The question is which of 14 crystals that contain boron has a transverse speed of sound of 7.53 km/s, within 0.10 km/s. I calculated the transverse speed of sound one candidate at a time with PET-OMAD-S in UPET. Here are the candidates with their known mean atomic mass:

| candidate | structure | mean atomic mass (u) |
|---|---|---|
| Zr2AlB6 | R-3m | 30 |
| Sc3PbB | Pm-3m | 71 |
| CoW2B2 | Immm | 90 |
| GaInB2N4 | P3m1 | 33 |
| AlBSbP | P3m1 | 48 |
| BSb | zinc blende | 66 |
| Al3InBAs5 | R3m | 58 |
| SrB2C2 | I4/mcm | 27 |
| NiB | Pnma | 35 |
| GaBN2 | P3m1 | 27 |
| B2PN | Pmn2_1 | 17 |
| Ni2B | I4/mcm | 43 |
| Ga2BSbAs2 | P3m1 | 70 |
| AlB3P4 | P-43m | 23 |

Earlier results for crystals that contain boron suggest that the transverse speed of sound is mostly lower when the mean atomic mass is higher. That guided my choice. I began with Sc3PbB. Its transverse speed of sound comes out at 3.39 km/s. To bring the value up, B2PN is chosen for its lower mean atomic mass (17 u). Result: 7.50 km/s. So this is the crystal I was looking for.